Sought: a crystal, out of 15 point defects in crystals that contain vanadium, whose change in volume per atom is within 0.600 % of 15.011 %. Method: r2SCAN+SOC. Program: the unnamed code. One candidate per run. Table: distance to the site's neighbours of the candidates, from earlier calculations.

| candidate | crystal structure | defect | mean distance to neighbours (Å) |
|---|---|---|---|
| LuVO4 | I4_1/a | 12.5% Se | 2.2673 |
| VCo2WSi2 | Pmc2_1 | 25% Ni | 2.5838 |
| VIr3 | Cu3Au type | W-doped, cell of 32 atoms | 2.7106 |
| VSiC2 | P3m1 | 25% Bi | 2.4392 |
| VAg3Te4 | P-43m | 12.5% Bi | 2.7896 |
| V3Si | Pm-3n | Ga-doped, cell of 32 atoms | 2.6669 |
| VMoB4 | Pmmm | Ti-doped, cell of 24 atoms | 2.3512 |
| VAl3 | I4/mmm | 20% Ta | 2.7801 |
| VB2 | P6/mmm | Hf-doped, cell of 24 atoms | 2.3644 |
| ZrV2 | cubic Laves | 25% Hf | 3.0466 |
| VRu | CsCl type | Ti-doped, cell of 32 atoms | 2.5909 |
| VIr | P4/mmm | W-doped, cell of 32 atoms | 2.7041 |
| BiVO4 | I4_1/a | As-doped, cell of 24 atoms | 2.5271 |
| TaV2 | cubic Laves | W-doped, cell of 24 atoms | 2.9544 |
| V3Ge | Pm-3n | Sn-doped, cell of 32 atoms | 2.7397 |

Among point defects in crystals that contain vanadium, a larger distance to the site's neighbours mostly goes with a smaller change in volume per atom, according to earlier results. The choice of the next candidate follows this trend. Run 1: Ga-doped V3Si, change in volume per atom 0.642 %. This is too low, so a crystal with a smaller distance to the site's neighbours is next: Ti-doped VMoB4, with a distance to the site's neighbours of 2.3512 Å. It gives 0.910 %. Since the result falls short of the target, the search turns to LuVO4 with 12.5% Se, whose distance to the site's neighbours is smaller, at 2.2673 Å. Its result is 15.413 %. This is within the tolerance of the target, so this crystal is the one sought.